Finding a crystal with a given Debye temperature among crystals that contain arsenic

Which of 10 crystals that contain arsenic has a Debye temperature of 324.1 K, within 6.0 K? We answer this one candidate at a time. Each calculation uses PET-MAD-S 1.6 in UPET. Earlier calculations give the mean nearest-neighbour distance of each candidate. The table lists these values.

| candidate | structure | mean nearest-neighbour distance (Å) |
|---|---|---|
| Ga4AsN3 | P-43m | 2.0553 |
| In4As3P | Amm2 | 2.6016 |
| Ga3SbAs2 | I-4m2 | 2.5044 |
| In7Sb2As4P | R3m | 2.6467 |
| AlGa2As2P | Imm2 | 2.4018 |
| Al2In4As3N3 | P3m1 | 2.2128 |
| GaAs | wurtzite | 2.4554 |
| Ga5As4P | I-4m2 | 2.4316 |
| Al5Ga2As5P2 | R3m | 2.4212 |
| CuAsF4 | Cmmm | 2.0856 |

Among crystals that contain arsenic, a larger mean nearest-neighbour distance mostly goes with a lower Debye temperature. Earlier results show this. We use it to pick the next candidate.

The search begins with Ga4AsN3. It gives 506.7 K.

Too high. The next candidate needs a larger mean nearest-neighbour distance. We take Ga3SbAs2, at 2.5044 Å. The result is 297.9 K.

A straight line through the last two results puts the target at a mean nearest-neighbour distance of about 2.4480 Å. Among those left, GaAs comes nearest, at 2.4554 Å. It gives 322.1 K.

This crystal is the one we were looking for. The search ends.